Which of 12 crystals of space group P31m has a shear modulus of 32.6 GPa, to within 3.0 GPa? To answer this, the shear modulus is calculated for individual candidates in turn, using PBEsol in VASP 6.6.1.

Values of the volume per atom from earlier calculations are available for all candidates and are tabulated below.

<table>
<tr><th>candidate</th><th>volume per atom (Å³)</th></tr>
<tr><td>Mg3SiGe2N6</td><td>11.58</td></tr>
<tr><td>Al5InP6</td><td>21.18</td></tr>
<tr><td>Ge5SnC6</td><td>12.48</td></tr>
<tr><td>SiSn5C6</td><td>14.83</td></tr>
<tr><td>Ga6As5N</td><td>20.31</td></tr>
<tr><td>Hg6TeS5</td><td>26.89</td></tr>
<tr><td>Mg3TeS2</td><td>25.68</td></tr>
<tr><td>Zn3Be3TeSe3S2</td><td>19.39</td></tr>
<tr><td>In6As5N</td><td>25.56</td></tr>
<tr><td>Be5CdTe6</td><td>23.78</td></tr>
<tr><td>LiAl3Ag2Te6</td><td>26.15</td></tr>
<tr><td>Mg2Zn3CdO6</td><td>12.49</td></tr>
</table>

The selection relies on a trend seen in earlier results for crystals of space group P31m: those with a larger volume per atom mostly have a lower shear modulus.

For LiAl3Ag2Te6, the first candidate, the calculated shear modulus is 16.6 GPa. The result lies below the target, so Be5CdTe6 is taken next because of its smaller volume per atom of 23.78 Å³. It gives 33.0 GPa. The crystal sought has thus been found after two runs.